To find the biaxial strain in the (001) plane that gives TiO2 (I4_1/amd) a volume per atom of 11.86 Å³ (within 0.01 Å³), I ran a series of PBE calculations in Quantum ESPRESSO. Runs can be set up at -1.2, 0, +1.2 and +2.4 %, but not at any setting other than these.

I started at 0 %, which gives 11.68 Å³. The value so far is too low. Since stretching a crystal usually gives it more volume, the next setting to try is +2.4 %, which gives 11.86 Å³. That is within tolerance of the target, so the search stops here.